At which biaxial strain in the (001) plane does the effective electron mass of ZrTiO4 (Pmn2_1) reach 0.916 mₑ, within 0.001 mₑ? Calculations with LDA in VASP answer this. All calculations used structures relaxed earlier with PBEsol. Runs are possible only at the following settings: -2, -1, 0, +1 and +2 %.

Starting at +2 % gives 0.910 mₑ. Because the first run, at the end of the range, already came out too low, the search moves to the remaining side and continues with 0 %: 0.919 mₑ. By a straight line through the last two runs, the target lies near +0.7 %. At +1 %, the nearest available setting, the result is 0.916 mₑ. This meets the target within the tolerance. The search ends after three runs.